## Search among films with (101) faces for a crystal with a set work function

It is to be found which of 9 films with (101) faces reaches a work function of 5.74 eV to within 0.06 eV. For this, LDA calculations in SIESTA are run on one candidate at a time.

For each candidate, the mean nearest-neighbour distance has been determined in earlier calculations. These values are collected in the table below.

```
candidate      crystal structure                    film  mean nearest-neighbour distance (Å)
PdSi(101)                 P4/nmm                  11.3 Å                               2.4230
PdPb2(101)                I4/mcm                   8.9 Å                               2.8142
MgZnPd2(101)                   –  9 Å, Mg at the surface                               2.5576
ZnPd(101)                      –  9 Å, Zn at the surface                               2.5343
ZnHgPd2(101)                   –  9 Å, Hg at the surface                               2.5620
ZnAuPd2(101)                   –  9 Å, Au at the surface                               2.5411
AlNi(101)              CsCl type                  12.2 Å                               2.4203
CuO(101)                P4_2/mmc                  10.1 Å                               1.8588
BaRh2As2(101)             I4/mmm                   3.8 Å                               2.5522
```

Among films with (101) faces, a larger mean nearest-neighbour distance has mostly been found together with a smaller work function in earlier results. The choice of the next candidate is guided by this. A first calculation was made for MgZnPd2(101), giving 4.00 eV. To bring the result up, a candidate with a smaller mean nearest-neighbour distance is needed. The next calculation is for AlNi(101), with a mean nearest-neighbour distance of 2.4203 Å, and gives 4.80 eV. Since the result was too low, CuO(101) was chosen next for its smaller mean nearest-neighbour distance of 1.8588 Å. A value of 5.77 eV was obtained. With this result, the crystal sought is identified, and the search is stopped.